Finding a wanted work function among films with (100) faces

The task is to identify, from 12 films with (100) faces, a crystal whose work function equals 4.49 eV within 0.08 eV. I proceed candidate by candidate, calculating the work function with PBE in GPAW 26.7.0. I begin with the mean nearest-neighbour distance of the candidates, known from earlier calculations and given in the table below.

| candidate | crystal structure | film | mean nearest-neighbour distance (Å) |
|---|---|---|---|
| Al2Co3Ge(100) | – | 8 Å, Ge at the surface | 2.4398 |
| TaNbP2(100) | Imm2 | 6.7 Å | 2.4652 |
| Ca6MgAu(100) | C2/m | 11.8 Å | 3.0019 |
| Si3GeC2(100) | Imm2 | 4.9 Å | 1.9564 |
| WO2(100) | rutile | 12.5 Å | 1.9465 |
| Li2Ag5(100) | C2/m | 14.6 Å | 2.8056 |
| LaIrGe3(100) | I4mm | 8.9 Å | 2.6001 |
| Ti2SiGe3(100) | C2 | 6.5 Å | 2.5871 |
| ZrGe(100) | Pnma | 3.5 Å | 2.6727 |
| Rh2SiGe(100) | Pmn2_1 | 6.4 Å | 2.3793 |
| TaTe4(100) | P4/mcc | 13.3 Å | 2.8960 |
| WMoSi2Ge2(100) | C2/m | 8.1 Å | 2.5977 |

For films with (100) faces, previous results indicate that the work function is mostly smaller when the mean nearest-neighbour distance is larger. This tells me which candidate to take next.

I began with Rh2SiGe(100), for which the work function comes out as 4.60 eV. Too high. The next choice is therefore Al2Co3Ge(100), with a larger mean nearest-neighbour distance of 2.4398 Å. Its result is 4.46 eV. With this, I have found the crystal sought. The search took two runs.